We want the biaxial strain in the (001) plane at which TaVP2 (C2) has a volume per atom of 14.193 Å³. A deviation of up to 0.020 Å³ is acceptable. The calculations use PET-OMAD-S in UPET. Only the settings -1, -0.5, 0, +0.5 and +1 % are open to us.

First run: at 0 %, the result is 14.300 Å³. So far the value is too high. We know that stretching a crystal usually gives it more volume. The search therefore moves to -0.5 %. The result is 14.187 Å³. This meets the target. At -0.5 %, the value is 14.187 Å³. The search took two runs.